This example shows how to search for the biaxial strain in the (11-20) plane that brings the minimum direct gap of YAlO3 (P6_3/mmc) to 5.921 eV, within 0.020 eV. Each run is a TASK calculation in GPAW. Before these calculations, the crystal structures were relaxed with a different method, PBE. Runs are possible at 0, +1.5, +3 and +4.5 %, and at no other settings in between or beyond these.

A first run at 0 % returns 6.008 eV.

Our first run sat at one end of the range of settings, and the value it gave was too high. The only way forward is towards the other end, so we try +3 % next and obtain 5.793 eV.

Using a linear estimate based on the last two runs, the target should lie at about +1.2 %. We try +1.5 %, the nearest available setting, which gives 5.912 eV.

That is close enough to the target of 5.921 eV, and we can stop.